# Selection by bulk modulus among crystals that contain magnesium

Target for this search: a bulk modulus of 55.0 GPa, within 6.0 GPa, among 14 crystals that contain magnesium. The candidates are calculated one by one with PET-MAD-S 1.6 in UPET. The table below lists the mean nearest-neighbour distance of the candidates, taken from previous calculations.

| candidate | mean nearest-neighbour distance (Å) |
|---|---|
| MgSn2Bi2 (R-3m) | 3.07 |
| MgCdSe2 (P-4m2) | 2.60 |
| MgPbTeSe (Pmm2) | 2.79 |
| CaMgCuS3 (P-62m) | 2.38 |
| Lu2Mg (R32) | 3.31 |
| Mg4CuAu3Sn4 (P-43m) | 2.72 |
| MgGeO3 (R-3) | 1.90 |
| Mg5Cd3Se8 (P222) | 2.59 |
| MgZnHgTe3 (P3m1) | 2.73 |
| Mg3ZnCd2Se3S3 (Cm) | 2.46 |
| MgGeSbAs (I2_12_12_1) | 2.56 |
| Mg5Cd3 (Pmm2) | 3.03 |
| MgRu6As2P2 (Amm2) | 2.42 |
| MgPb3S4 (R-3m) | 2.87 |

The choice is guided by a trend seen in earlier results for crystals that contain magnesium: where the mean nearest-neighbour distance is larger, the bulk modulus is mostly lower. For Mg5Cd3, the first candidate, the calculation gave 46.0 GPa. The result falls short of the target. The next candidate is therefore MgPb3S4, whose mean nearest-neighbour distance is smaller at 2.87 Å. Its result was 60.2 GPa. The result matches the target of 55.0 GPa, so this is the crystal that was looked for. The search took two runs.